### Finding the thickness of a hydrogen-capped film with (10-10) faces that gives Si (P6_3/mmc) a chosen ionisation energy

We searched for the thickness of a hydrogen-capped film with (10-10) faces that gave Si (P6_3/mmc) an ionisation energy of 4.542 eV, within 0.010 eV. The calculations used PBEsol in GPAW 26.7.0. We did not relax the structures here. That had been done earlier with PBE. Runs were possible only at 6.7, 10, 13.3 and 16.7 Å.

The search began at 16.7 Å, which gave 4.426 eV. The first run sat at the edge of the available settings, and its value came out too low. That left one side to search. 10 Å came next and gave 4.537 eV. This lay within the tolerance of the target, so we stopped.